Calculations with PBE in the unnamed plane-wave code locate the biaxial strain in the (0001) plane that brings the volume per atom of Rh2O3 (R-3c) to 10.93 Å³, within 0.01 Å³. Results are available solely for 0, +1, +2 and +3 %.

At 0 % the result is 10.84 Å³. The value so far is too low. Since stretching a crystal usually gives it more volume, the next run uses +1 %, which gives 10.93 Å³. As this lies within the tolerance, no further runs are needed. The search took two runs.